# Selecting from crystals that contain indium by effective hole mass

Which of 14 crystals that contain indium has an effective hole mass of 1.51 mₑ, within 0.06 mₑ? The effective hole mass is calculated with r2SCAN in VASP, one candidate at a time. The crystal structures were relaxed beforehand with PBEsol. Each candidate's band gap is known from earlier calculations and appears in the following table.

```
candidate       structure  band gap (eV)
NaInGeF6            F-43m            4.4
ScInSi2O7              C2            4.3
Al5In3Sb2As2P4         Cm            1.0
AlGaInN3             P3m1            1.1
GaIn2BN4               Pm            1.1
ScInN2              I-42d            2.3
Al3Ga2InAs3P3          Cm            1.8
Y2ScInN4              R3m            1.2
GaInSeS                Pm            1.1
In2Au2S3O3             C2            0.7
In2AuCl3            P-3m1            1.3
NbInO4              P-4m2            2.4
Y2ScInN4             C2/m            1.3
AlIn6As3P4            R3m            0.7
```

Within crystals that contain indium, band gap and effective hole mass mostly rise together in earlier results, with a larger band gap giving a larger effective hole mass. This guides which candidate comes next.

The first calculation, for Y2ScInN4 (R3m), gives 0.45 mₑ.

That lies below the target. Choosing a larger band gap leads to NbInO4, at 2.4 eV, which gives 1.53 mₑ.

This crystal is the one that was looked for, so the search ends here.